We want to find the biaxial strain in the (001) plane that brings the phonon-limited hole mobility at 300 K in the strained plane of ZnS (zinc blende) to 55 cm²/(V s), give or take 1 cm²/(V s), using PBEsol in Quantum ESPRESSO. The mobility also draws on other calculations: HSE06 bands from VASP, and GGA electron–phonon couplings from Quantum ESPRESSO. Runs can be done at 0, +0.8, +1.6 and +2.4 %, but not at any setting in between or beyond.

The first run, at 0 %, gives 48 cm²/(V s). Starting at one end of the range gave a value below what we want. From here the search can only go one way, so we try +0.8 %. The result is 49 cm²/(V s).

The change helped, just not enough, so we push on to +1.6 %. The result there is 55 cm²/(V s). This result is close enough, so no further runs are needed.